## A search through crystals that contain selenium for a wanted formation energy

In this section I try to find which of 14 crystals that contain selenium has a formation energy of -0.857 eV/atom to within 0.030 eV/atom, calculating the formation energy of one candidate after another with PBE+D3(BJ) in VASP.

For each of the candidates, the volume per atom had already been calculated previously, and the values are listed below.

\begin{tabular}{lrr}
\hline
candidate & structure & volume per atom (Å³) \\
\hline
Sb2As2Te5Se & Pm & 28.41 \\
Ti2Sn2SeS7 & Cm & 20.78 \\
Nb3WSe8 & Imm2 & 20.84 \\
Zr2Hf2Se3S5 & Cm & 22.76 \\
BiSb3Te2Se4 & R3m & 28.37 \\
Ga6In6TeSe9S2 & P31m & 27.12 \\
Al3GaTe2SeS & P3m1 & 26.45 \\
Ga5In3Te3Se5 & P3m1 & 28.21 \\
VWSe2S2 & P3m1 & 18.18 \\
W2TeSe3 & P3m1 & 20.89 \\
WMoTe3Se & Pm & 23.34 \\
BiSbSe2I2 & Pmn2\_1 & 31.33 \\
ScCuBi2Se5 & P3m1 & 24.87 \\
TiReSe2S2 & Pm & 18.90 \\
\hline
\end{tabular}

Since earlier results for crystals that contain selenium show that a larger volume per atom generally comes with a higher formation energy, this was used as a guide in the search.

The first calculation was done for Sb2As2Te5Se, and the result is -0.069 eV/atom.

The result is too high, which points to a smaller volume per atom. The next candidate is therefore Ti2Sn2SeS7, with a volume per atom of 20.78 Å³, and it gives -0.861 eV/atom.

That is within the tolerance, which identifies this crystal as the one being searched for.